# Tuning the maximum atomic spin moment of CaCoO2 (P4/mmm) by strain along [100] under uniaxial stress

The question here concerns CaCoO2 (P4/mmm): for what strain along [100] under uniaxial stress is its maximum atomic spin moment equal to 1.672 μB, within 0.006 μB? I address it with PW91, as implemented in FLEUR. Before these calculations, I relaxed the structures with a different method, PBE. The available data are limited to the settings -2, -1, 0, +1 and +2 %.

The first run, at 0 %, gives 1.636 μB. The result falls short of the target. To learn which way to proceed, I ran a second calculation at -2 %, with the result 1.567 μB.

The straight line through the previous two results meets the target near +1.0 %. I chose +1 % as the closest setting and obtained 1.671 μB. The result falls within the tolerance, and three runs were enough to reach it.